For InSb (zinc blende), we search for the share of In replaced by Al that brings the density to 4.605 g/cm³. A result within 0.070 g/cm³ counts as a match. The method is PBE, and the program is CP2K. Only the following settings are possible for the runs: 0, 25, 50, 75 and 100 %.

The first result, at 100 %, is 4.077 g/cm³. The search started at one end of the range, and the result was too low. That leaves only the settings on one side. I chose 75 % for the next run. The result was 4.462 g/cm³. The last step went the right way, but not far enough. So we go further, to 50 %. This gives 4.800 g/cm³. The search ends without a match. The target is 4.605 g/cm³. The results for 50 % and 75 % lie on either side of it, but neither is close enough. The best is 75 %, which gave 4.462 g/cm³. Linear interpolation puts the target at about 64 %.

Table of all runs, in the order they were carried out:

```
share replaced (%),density (g/cm³)
100,4.077
75,4.462
50,4.800
```